At what share of O replaced by Se does the lattice parameter a of PdO (P4_2/mmc) reach 3.6505 Å, to within 0.0300 Å? In this example we answer that question with MACE-MPA-0 calculations in MACE 0.3.16. Only the following settings are available for the runs: 0, 25, 75 and 100 %.

Starting at 75 %, we obtain 3.3805 Å. This is below the target. To see which way to move, we need a second run, so we try 0 % and get 3.1049 Å. The result moved away from the target, so we turn round and try 100 %, which gives 3.6662 Å. This is within the tolerance, so the search ends here. An interpolation between the runs suggests that exactly 3.6505 Å lies at about 98.6 %.